# Searching crystals that contain tin for a target mean nearest-neighbour distance

We want a crystal with a mean nearest-neighbour distance of 2.493 Å, give or take 0.040 Å, from a set of 12 crystals that contain tin. Each candidate gets its own r2SCAN calculation in VASP. The table below gives the mean atomic mass of each candidate, which is known beforehand.

<table>
<tr><th>candidate</th><th>structure</th><th>mean atomic mass (u)</th></tr>
<tr><td>BaSrHfSnO6</td><td>P4/n</td><td>62</td></tr>
<tr><td>SiGe2SnO8</td><td>Pmm2</td><td>35</td></tr>
<tr><td>InNi3Au3Sn</td><td>Pmm2</td><td>125</td></tr>
<tr><td>Lu4CoSn8</td><td>Pmm2</td><td>131</td></tr>
<tr><td>Hg2GeSnSb3P</td><td>P1</td><td>124</td></tr>
<tr><td>Si3SnO8</td><td>C2/m</td><td>28</td></tr>
<tr><td>Pt3Sn7</td><td>Im-3m</td><td>142</td></tr>
<tr><td>Ca2ZrSnS6</td><td>P2_1/c</td><td>48</td></tr>
<tr><td>BaSnF6</td><td>R-3</td><td>46</td></tr>
<tr><td>Si7Sn3C2</td><td>Cm</td><td>48</td></tr>
<tr><td>Ge4SnPb</td><td>I-4m2</td><td>103</td></tr>
<tr><td>Ag3AuSn4</td><td>Pmma</td><td>124</td></tr>
</table>

Among crystals that contain tin, a higher mean atomic mass has mostly gone with a larger mean nearest-neighbour distance in earlier results. That guides the choice here.

The first candidate is Si7Sn3C2. Its mean nearest-neighbour distance comes out at 2.148 Å. That is below the target. A crystal with a higher mean atomic mass should help, so Ge4SnPb (103 u) is next, giving 2.573 Å. Since the result is too high, we turn to BaSrHfSnO6, which has a lower mean atomic mass (62 u). It gives 2.195 Å. The search stops here without a match. Going by the results so far and the rule behind the search, the crystal we want should have a mean atomic mass between 62 u and 103 u, but none of the untried candidates falls in that range. The closest result was for Ge4SnPb, at 2.573 Å.